The target is a mean nearest-neighbour distance of 2.8067 Å for Cd3HgTe4 (P3m1), with a tolerance of 0.0008 Å. The biaxial strain in the (0001) plane is varied between runs, each calculated with PBEsol in VASP. At settings other than -0.5, 0, +0.5 and +1 %, no runs could be done.

The search begins at 0 %, where the result is 2.8136 Å.

It is known that stretching a crystal usually moves its atoms apart. With the current value too high, the search therefore moves to -0.5 %, where the result is 2.8070 Å. This result is close enough to the target of 2.8067 Å, so the search stops here, after two runs in total.